At what biaxial strain in the (0001) plane does the mean nearest-neighbour distance of SiO2 (P3_221) come to 1.5887 Å, within 0.0007 Å? To answer this, we carried out Vashishta calculations with LAMMPS. Runs could be performed only at -2, -1, 0, +1 and +2 %.

At 0 %, the first calculation yields 1.5954 Å. Our value is too high. We know that stretching a crystal usually moves its atoms apart, so the next setting to try is -1 %, and it yields 1.5925 Å.

Fitting a straight line to the last two points gives an estimate of about -2.3 %. The next run is at the nearest available setting, -2 %, and gives 1.5883 Å. This value is close enough to the target of 1.5887 Å, and no further runs are needed.